To find out at which biaxial strain in the (001) plane the density of ZnGa2S4 (I-4) equals 3.727 g/cm³ within 0.008 g/cm³, a series of AM05 runs was made in VASP. We only have calculations at -2, -1, 0, +1 and +2 %, so those are the settings to choose from.

The search begins at 0 %, with a result of 3.805 g/cm³. So far the result is too high. We know that stretching a crystal usually lowers its density, so the search moves to +1 %. That run gives 3.764 g/cm³. From the last two runs, a linear estimate gives roughly +1.9 %. The next run is at +2 %, the nearest available, and gives 3.726 g/cm³. That result is within the tolerance, which ends the search.